It is to be determined at which pressure the band gap of Se2C (rutile) reaches 2.34 eV, within 0.06 eV. This is answered by calculations with LDA in GPAW 26.7.0. The crystal structures used here had been relaxed beforehand with HSE06+D3. Calculations can be performed only at 0, 1, 2, 3 and 4 GPa.

Starting at 2 GPa, the first result is 1.62 eV. The value obtained so far lies below the target. To determine the direction in which to proceed, a run at 3 GPa is added, and 1.41 eV is obtained.

The direction of the last step was incorrect. A run in the opposite direction, at 1 GPa, gives 1.91 eV. From a linear estimate based on the last two results, the target is expected near -0.7 GPa. The closest setting that can be used is 0 GPa, where 2.35 eV is obtained. This result is accepted as within the tolerance, and the search is concluded.